The search covers 10 crystals that contain germanium, with a minimum direct gap of 3.8 eV, within 0.1 eV, as the aim. One candidate at a time is calculated with revTPSS in VASP. The crystal structures had been relaxed beforehand with r2SCAN.

The table gives the known mean atomic mass of each candidate.

```
candidate     structure  mean atomic mass (u)
Ge2Sb2Te5            Cm                   114
ZrHf2GeO8            P2                    54
Zr3Ge3N8             R3                    43
HfGeO4            P-4m2                    53
La3GeN3O2          Fmm2                    63
ZrSi2GeO8         I-42m                    29
GePbSb2TeSe4         Cm                   107
SiGe11               Cm                    69
YNbSiGeO8         I-4m2                    34
Si2GePbO8            P3                    39
```

Among crystals that contain germanium, a higher mean atomic mass has mostly come with a smaller minimum direct gap in earlier results, which guides the selection.

The calculation for YNbSiGeO8, taken first, yields 3.1 eV.

Since the result is too low, ZrSi2GeO8 is taken next, with its lower mean atomic mass of 29 u. It gives 3.8 eV.

This is the crystal in question, and no further candidates need be examined.